Among 11 crystals that contain sodium, we seek one whose maximum atomic spin moment equals 2.470 μB within 0.100 μB, evaluating the candidates one after another with PBE in VASP.

For each candidate, the mean nearest-neighbour distance has already been calculated, and these values are collected in the following table.

| candidate | mean nearest-neighbour distance (Å) |
|---|---|
| NaCeO2 (I4_1/amd) | 2.4157 |
| Na4RhO4 (I4/m) | 2.0916 |
| Na2FeO4 (Cmcm) | 1.8646 |
| Na2MnZnSb2 (P-4m2) | 2.9324 |
| Na4IrRuO6 (C2) | 2.1262 |
| NaZr2CoCl11 (C2/m) | 2.4943 |
| NaCrSe2 (C2/m) | 2.6741 |
| Na2MnZnAs2 (P-4m2) | 2.7475 |
| Na2LiOs2O6 (R-3) | 2.0738 |
| NaCoCuS2 (P3m1) | 2.4161 |
| Rb2NaCrF6 (Fm-3m) | 2.2005 |

Among crystals that contain sodium, a larger mean nearest-neighbour distance has mostly gone with a larger maximum atomic spin moment in earlier results, which helped direct the search.

The first calculation, for Na2LiOs2O6, yields 0.306 μB.

The result is below the target, so NaCrSe2, with a larger mean nearest-neighbour distance of 2.6741 Å, is calculated next and gives 2.899 μB.

The straight line through the last two points reaches the target at a mean nearest-neighbour distance near 2.5748 Å, and NaZr2CoCl11, whose mean nearest-neighbour distance of 2.4943 Å is closest among those left, yields 2.494 μB.

This crystal therefore meets the target of 2.470 μB, which completes the search after three runs.